### Elastic constant C33 across crystals of space group P6/mmm that contain boron: progress toward a match

Which of 9 crystals of space group P6/mmm that contain boron has an elastic constant C33 of 369 GPa, within 3 GPa? To answer this, we calculated the elastic constant C33 of the candidates one at a time, with PBEsol in VASP.

Earlier calculations have already given the formation energy for every candidate, and these values are collected in the following table.

| candidate | formation energy (eV/atom) |
|---|---|
| MgTi3B8 | -0.839 |
| ScB2 | -0.886 |
| HfNb3B8 | -0.867 |
| YSc3B8 | -0.800 |
| MgSc3B8 | -0.695 |
| YZr3B8 | -0.962 |
| Y3ZrB8 | -0.727 |
| FeB2 | -0.124 |
| Hf3AlB8 | -0.784 |

The selection was guided by the trend seen earlier for crystals of space group P6/mmm that contain boron, in which a higher formation energy mostly comes with a lower elastic constant C33.

The first candidate was MgTi3B8, whose elastic constant C33 came out as 437 GPa.

With the value above the target, we moved to MgSc3B8, whose formation energy of -0.695 eV/atom is higher, and found 366 GPa.

With this result the sought crystal had been found, and no further candidates were examined.